## Finding the strain along [110] under uniaxial stress that gives Al2SbP (P-4m2) a chosen volume per atom

We look for the strain along [110] under uniaxial stress at which the volume per atom of Al2SbP (P-4m2) reaches 24.540 Å³, within 0.010 Å³, using PET-OMat-S+D3(BJ) in UPET 0.3.1. Only the settings -1.2, 0, +1.2 and +2.4 % are available for runs.

A first run at 0 % returns 24.341 Å³. It is known that stretching a crystal usually gives it more volume. As the current value is too low, the search moves to +2.4 % and obtains 24.535 Å³. This lies within the tolerance of the target, so the search ends after two runs.